**Finding the thickness of a film with (10-11) faces at which Y2TeO6 (R-3) reaches a target electron affinity**

We look for the thickness of a film with (10-11) faces that brings the electron affinity of Y2TeO6 (R-3) to 3.133 eV (tolerance 0.002 eV), using PBEsol in GPAW 26.7.0. Runs are possible only at 4.9, 9.8, 14.7 and 19.5 Å.

A run at 19.5 Å opens the search with 3.146 eV. The first run sits at an end of the available range, and its value is too high. This leaves settings on one side only. The next run uses 14.7 Å and gives 3.132 eV. This lies within the tolerance, so the search ends after two runs.